Picking one of the crystals of space group R-3m that contain selenium to match a density

Which of these 13 crystals of space group R-3m that contain selenium reaches a density of 4.92 g/cm³, to within 0.10 g/cm³? Candidates were calculated one by one, LDA in CP2K.

Known beforehand for each candidate is its mean atomic mass:

```
candidate   mean atomic mass (u)
Sc2Te2Se                    84.8
Pb5Te4Se                   162.5
Bi2TeSe2                   140.7
AgAsSe2                     85.2
CdPbSe2                    119.4
Mg4CdTe4Se                  79.9
CdSn3Se2S2                  86.3
Sb2TeSe2                   105.8
RbLaSe2                     95.6
La2Se3                     102.9
NaTiSe2                     57.2
La2SeCl2F2                  66.5
Zn4CdTe4Se                  96.3
```

For crystals of space group R-3m that contain selenium, previous results show a trend: higher mean atomic mass, mostly higher density. The choice of candidates follows it.

Starting with CdSn3Se2S2, the density comes out as 6.11 g/cm³. Too high. Moving to a lower mean atomic mass, I ran NaTiSe2 (mean atomic mass 57.2 u) and got 4.86 g/cm³. This crystal meets the target within the tolerance. Total: two runs.